Pressure needed to reach a target lattice parameter a in Na2S (antifluorite)

Using PET-MAD-S 1.6 in UPET, we determine at which pressure the lattice parameter a of Na2S (antifluorite) comes to 6.3170 Å, within 0.0200 Å. Calculations are available only at the following settings: 0, 1.5, 3 and 6 GPa.

We begin at 0 GPa, where the calculation gives 6.5095 Å.

The value so far is too high. Since pressure usually shortens the lattice parameters, the next setting to try is 3 GPa, which gives 6.3215 Å.

This is close enough to 6.3170 Å to stop, after two runs in total.